Among 12 crystals that contain strontium, which one has a bulk modulus of 40.65 GPa, within 5.00 GPa? Calculations with SevenNet-l3i5+D3(BJ) in SevenNet check one candidate at a time.

We already have the volume per atom of each candidate from earlier calculations. They are listed below.

| candidate | structure | volume per atom (Å³) |
|---|---|---|
| SrS | rock salt | 26.857 |
| Sr3TaGa3Si2O14 | P321 | 13.336 |
| Sr2I3Br | P3m1 | 41.974 |
| Sr2ZrTiO6 | Amm2 | 13.528 |
| Sr4Sb2O | I4/mmm | 29.836 |
| SrTe | rock salt | 36.258 |
| Ba2SrPbI2Cl2F4 | Pm | 25.183 |
| Sr2ScNbO6 | P4/mmm | 13.534 |
| Sr2NF | R-3m | 18.718 |
| Ba2SrZr3O9 | P4/mmm | 14.949 |
| BaSrTe2O6 | Pm | 17.510 |
| BaSrSO | R3m | 23.891 |

Earlier results for crystals that contain strontium help here. In these, the bulk modulus is mostly lower when the volume per atom is larger.

The first candidate is Sr2I3Br. Its bulk modulus comes out as 12.43 GPa. Below the target. The next candidate, SrTe, has a smaller volume per atom of 36.258 Å³. It gives 37.48 GPa. This crystal fits. The search stops here.